## Target effective electron mass among crystals that contain sulfur

Which of 8 crystals that contain sulfur has an effective electron mass of 0.431 mₑ, within 0.020 mₑ? Candidates are calculated one at a time with PBE in FLEUR. The structures were not relaxed with the method used here but with LDA.

Previous calculations give the band gap of all candidates. They are shown in the following table.

```json
[
  {"candidate": "NbIrS", "structure": "Pmn2_1", "band gap (eV)": 0.398},
  {"candidate": "MgHgS2", "structure": "R3m", "band gap (eV)": 0.853},
  {"candidate": "Ga2CS", "structure": "R3m", "band gap (eV)": 0.848},
  {"candidate": "FeRuS4", "structure": "P2/m", "band gap (eV)": 0.749},
  {"candidate": "Zr2SN2", "structure": "P6_3/mmc", "band gap (eV)": 0.606},
  {"candidate": "NaTaSeS", "structure": "P-6m2", "band gap (eV)": 0.561},
  {"candidate": "CdZnS2", "structure": "P-4m2", "band gap (eV)": 1.598},
  {"candidate": "SrCaS2", "structure": "R-3m", "band gap (eV)": 2.255}
]
```

The choice of candidates is guided by earlier results for crystals that contain sulfur. In these, the effective electron mass is mostly smaller when the band gap is larger.

1. For NbIrS, the first candidate, the effective electron mass is 0.615 mₑ.
2. This result is too high, so the next candidate should have a larger band gap. It is MgHgS2, with a band gap of 0.853 eV, and gives 0.119 mₑ.
3. Drawing a straight line through the last two results gives a band gap near 0.567 eV. NaTaSeS, with a band gap of 0.561 eV, is the nearest candidate left and yields 0.471 mₑ.
4. A straight line through the last two results puts the target at a band gap of about 0.594 eV. Of the remaining candidates, Zr2SN2 comes nearest, with 0.606 eV. It gives 0.420 mₑ.

This value is within the tolerance. The search ends with this crystal, after four runs.